At which strain along the line at right angles to a shortest lattice vector under uniaxial stress does the band gap of VReSe2S2 (single layer) reach 1.003 eV, within 0.005 eV? Calculations with PBE in GPAW 26.7.0 answer this. Runs are possible only at -1, -0.5, 0, +0.5 and +1 %.

A first calculation at −0.5 % yields 1.078 eV.

The result is too high, and one run cannot show the direction. So the next run is at −1 %, which gives 1.102 eV.

A linear estimate from the last two runs puts the target at about +1.06 %. The closest setting on offer is +1 %. It gives 1.001 eV.

This lies within the tolerance. The search ends after three runs.